## Tuning the mean nearest-neighbour distance of AlGaAsP (Pmm2) by strain along [010] under uniaxial stress

The aim was to find the strain along [010] under uniaxial stress at which AlGaAsP (Pmm2) has a mean nearest-neighbour distance of 2.3891 Å, to within 0.0007 Å, using PBEsol calculations in Quantum ESPRESSO. Calculations are available only at -2.4, -1.6, -0.8 and 0 %, so the answer is limited to these settings.

The search began at -2.4 %, where the value is 2.3795 Å.

The value so far is too low, and since stretching a crystal usually moves its atoms apart, the next run moved to -0.8 %, which gave 2.3888 Å.

This is within the tolerance, which ends the search after two runs.